LiAlSi (half-Heusler): the biaxial strain in the (110) plane for a given in-plane stress

The question is which biaxial strain in the (110) plane brings the in-plane stress of LiAlSi (half-Heusler) to 2.082 GPa within 0.300 GPa. It is answered by runs with PBEsol in GPAW 26.7.0. Results can be obtained at -2, -1, +1 and +2 % only.

The first run, at −1 %, gives −1.607 GPa. So far the value is too low. It is known that more stretching needs more tensile stress. This points to +2 % as the next setting. The result is 2.874 GPa. A linear estimate from the last two runs puts the target at about +1.5 %. The closest setting on offer is +1 %. It gives 1.476 GPa. The settings +1 % and +2 % are neighbours. The target 2.082 GPa lies between their results. Neither result is within the tolerance. The closest is +1 %, with 1.476 GPa. A straight line between the two results reaches 2.082 GPa at about +1.4 %.